### Which pressure gives NaF (rock salt) the melting point I want

To find the pressure at which the melting point of NaF (rock salt) comes to 1599.92 K, give or take 30.00 K, I did a series of r2SCAN runs in VASP. A machine-learned potential gave a first melting point, which was then corrected to r2SCAN. The only settings available for runs are 0, 3, 6 and 9 GPa.

At 0 GPa the result is 1265.22 K.

The next run uses 3 GPa and gives 1594.50 K. I chose it because the first run, made at the extreme setting, gave a result that was too low, so only settings on one side were left. That is within the tolerance, so the search ends here.